For FeCo9 (P-6m2), which strain along [1-100] under uniaxial stress gives a density of 8.944 g/cm³, within 0.008 g/cm³? We answer this with calculations in VASP 6.6.1, using PBE. Runs are possible at 0, +1.5, +3 and +4.5 % and at no other settings.

Starting at +1.5 %, we obtain 8.889 g/cm³. So far the result is too low. Given that stretching a crystal usually lowers its density, the setting on the side indicated is 0 %, and it yields 8.939 g/cm³. Since this is close enough to 8.944 g/cm³, the search ends at this point.